Finding the strain along [010] under uniaxial stress that gives Ga3InN4 (Pm) a target uniaxial stress

The target here is a uniaxial stress of -3.8 GPa for Ga3InN4 (Pm), accepted within 0.5 GPa. Runs at different values of the strain along [010] under uniaxial stress are calculated with PBE in VASP until one meets it. Only the settings -2, -1, +1 and +2 % can be computed.

The search starts at +1 %, where the result is 2.3 GPa. The current result is too high. Since more stretching needs more tensile stress, the next setting is chosen on the side that corrects this, which is -1 %. It gives -2.3 GPa. From the last two runs, a linear estimate puts the target at about -1.7 %. The run is made at -2 %, the nearest available setting, and gives -4.8 GPa. The search ends without a setting inside the tolerance. Between -2 % and -1 %, two adjacent settings, the result passes through -3.8 GPa, yet neither run is close enough. The nearer one is -2 %, giving -4.8 GPa, and a linear estimate puts the target at roughly -1.6 %.